# Searching crystals of three elements for a crystal of given minimum direct gap

The task is to find which of 16 crystals of three elements reaches a minimum direct gap of 3.927 eV ±0.200 eV. Candidates are run one by one with HSE06 in VASP 6.6.1. All structures had been relaxed with PBEsol before these runs. Known mean atomic mass of each candidate:

| candidate | structure | mean atomic mass (u) |
|---|---|---|
| Ba4As2O | I4/mmm | 102.17 |
| Hf2GeO6 | P-3m1 | 58.40 |
| LaScO3 | R3c | 46.37 |
| NaCaSb | P4/nmm | 61.61 |
| ScInO3 | P3m1 | 41.55 |
| Sr2HfO4 | I4/mmm | 59.68 |
| AlPO4 | I-4 | 20.33 |
| Lu2Sn2O7 | Fd-3m | 63.58 |
| CaSb2O6 | P-31m | 42.18 |
| ZnCd3Se4 | P-43m | 89.81 |
| LiSbSe2 | P3m1 | 71.66 |
| HfSi3O8 | R3m | 32.56 |
| ZrGeO3 | cubic perovskite | 42.37 |
| Mg4Se3S | P-43m | 45.77 |
| Na6CdCl8 | Fm-3m | 35.60 |
| ZnSnO3 | R3c | 46.42 |

For crystals of three elements, previous calculations show mean atomic mass and minimum direct gap mostly moving in opposite directions: a higher mean atomic mass, a smaller minimum direct gap. The choice follows from that. CaSb2O6 goes first and gives a minimum direct gap of 4.878 eV. Above the target. A higher mean atomic mass is tried with Hf2GeO6 (58.40 u), which gives 3.817 eV. That is the one, so no further candidates need to be checked.